Question: which of these 11 crystals of the WC type reaches a formation energy of 0.256 eV/atom, within 0.030 eV/atom? We answer it with LDA in the unnamed plane-wave code, one candidate per run.

Earlier calculations give the volume per atom of each candidate. The table lists them.

```
candidate  volume per atom (Å³)
TaCu                      14.53
NbN                       10.48
NbCu                      14.41
TaC                       11.10
AlCu                      12.80
MoC                       10.00
WC                        10.13
TiCu                      13.18
AuPt                      15.66
WN                         9.89
VC                         8.81
```

Earlier results for crystals of the WC type show a pattern. Those with a larger volume per atom mostly have a higher formation energy. This guides our choice.

The search begins with MoC, which gives −0.228 eV/atom.

The result is too low. Next comes a crystal with a larger volume per atom. We take AlCu (12.80 Å³) and get −0.129 eV/atom.

The value is below the target. So the next crystal should have a larger volume per atom. TaCu has 14.53 Å³, and it gives 0.262 eV/atom.

So this crystal is the one we wanted. We stop.